At which biaxial strain in the (11-20) plane does the median optical transition energy of BaO (NiAs type) come to 9.798 eV, within 0.006 eV? Calculations with TASK, carried out in VASP 6.6.1, are used to answer this. The geometries used here come from a relaxation carried out beforehand with HSE06. Only the settings -2.4, -1.6, -0.8 and 0 % are available for the runs.

At 0 %, the first calculation yields 9.684 eV. The first run, at the extreme setting, gave a value that was too low, which leaves only one direction open. The run at -0.8 % comes next and yields 9.728 eV. The straight line through the two most recent results meets the target at roughly -2.07 %. At -2.4 %, the nearest setting available, the result is 9.796 eV. This lies within the tolerance of the target value, and no further runs are needed.

The table below summarises every run described so far, arranged in the order of execution.

| strain (%) | median optical transition energy (eV) |
|---|---|
| 0 | 9.684 |
| -0.8 | 9.728 |
| -2.4 | 9.796 |